**Finding the biaxial strain in the (001) plane that gives MnRh2O4 (spinel) the wanted strain normal to the plane**

To find the biaxial strain in the (001) plane that brings the strain normal to the plane of MnRh2O4 (spinel) to 3.01 %, within a tolerance of 0.30 %, a sequence of PBEsol calculations was run with VASP 6.6.1. It should be kept in mind that the available settings are limited to -2.4, -1.2, +1.2 and +2.4 %.

At -1.2 %, the initial calculation yields 1.53 %. The result so far was too low, and since a crystal that is stretched in a plane usually gets thinner across it, the next run used -2.4 %, which gave 3.05 %. Since this meets the target of 3.01 % within the tolerance, the search ended here, having required two runs in all.